Density across a set of crystals that contain bromine

This section looks for a density of 5.9 g/cm³, to within 0.1 g/cm³, among 16 crystals that contain bromine. The density of each candidate is computed separately with PBEsol in VASP 6.6.1.

Each candidate's mean atomic mass is known beforehand and is given here.

| candidate | structure | mean atomic mass (u) |
|---|---|---|
| CsMgBr3 | R-3m | 79.39 |
| K2BrClO6 | Cm | 28.95 |
| LiAgBrCl | P3m1 | 57.54 |
| K2PtBr6 | Fm-3m | 83.63 |
| KNa3Br2O | Immm | 40.55 |
| CsBrO3 | R3m | 52.16 |
| Cs2HgGeBr6 | P4/mmm | 101.85 |
| Cs2InAgBr2Cl4 | I4/mmm | 79.01 |
| K2H4BrCl5O2 | P1 | 26.53 |
| Cs2ScCuBr6 | P4/mmm | 85.37 |
| MgNbPBr | Pmm2 | 57.02 |
| Li5BrCl4 | Immm | 25.64 |
| Na2ZnBr4 | Pnma | 61.57 |
| NaAsBrN | R3m | 47.96 |
| Sn2SbBr | P-6m2 | 109.77 |
| Tl2PBr | P4/mmm | 129.91 |

For crystals that contain bromine, earlier results indicate that the density is mostly higher where the mean atomic mass is higher. The choice of candidates follows this.

The first candidate is Cs2HgGeBr6, with a density of 5.1 g/cm³. Below the target, the search moves to a higher mean atomic mass and takes Sn2SbBr (109.77 u). This gives 5.9 g/cm³. This crystal satisfies the tolerance and is the one looked for, and the search concludes after two runs.